### Adjustment of biaxial strain in the (001) plane to set the volume per atom of Al2GaBAs4 (P-42m)

Target: a volume per atom of 19.62 Å³ for Al2GaBAs4 (P-42m), to within 0.03 Å³. Variable: biaxial strain in the (001) plane. Calculations: GFN1-xTB, tblite. Calculations are available only at -1.2, 0, +1.2 and +2.4 %.

The search begins at 0 % with a result of 19.83 Å³. It is known that stretching a crystal usually gives it more volume. As the value so far is too high, the search continued with −1.2 %. The result was 19.60 Å³. This meets the target within the tolerance. No further runs were made. The setting for exactly 19.62 Å³, interpolated from the runs, is about −1.10 %.